**Searching crystals that contain strontium for a chosen band gap**

We search among 10 crystals that contain strontium for one with a band gap of 0.47 eV within 0.10 eV, computing one candidate after the other with PBEsol in GPAW 26.7.0. From earlier calculations we already know the formation energy of every candidate. The table collects these values.

<table>
<tr><th>candidate</th><th>formation energy (eV/atom)</th></tr>
<tr><td>SrZr2PbO6 (R3m)</td><td>−2.94</td></tr>
<tr><td>SrMnAuAs2 (I-4m2)</td><td>−0.48</td></tr>
<tr><td>Sr3GeTe (P3m1)</td><td>−0.81</td></tr>
<tr><td>Sr3As2 (P-3m1)</td><td>−1.10</td></tr>
<tr><td>Sr2ZrSnO6 (P4mm)</td><td>−2.83</td></tr>
<tr><td>SrHfO3 (P4mm)</td><td>−3.37</td></tr>
<tr><td>Sr3SO2 (P-3m1)</td><td>−2.50</td></tr>
<tr><td>Sr3Ga3SiGe2H3 (R3)</td><td>−0.50</td></tr>
<tr><td>SrTiAl2O6 (I-42m)</td><td>−2.87</td></tr>
<tr><td>SrCaVO4 (I4mm)</td><td>−2.82</td></tr>
</table>

For crystals that contain strontium, earlier results link a higher formation energy mostly to a smaller band gap. We pick candidates with this in mind.

1. The search begins with Sr2ZrSnO6 and obtains 2.70 eV.
2. The value lies above the target, so the next candidate has a higher formation energy: Sr3As2 at −1.10 eV/atom, giving 0.56 eV.

The result satisfies the target 0.47 eV, so the search ends here. It takes two runs.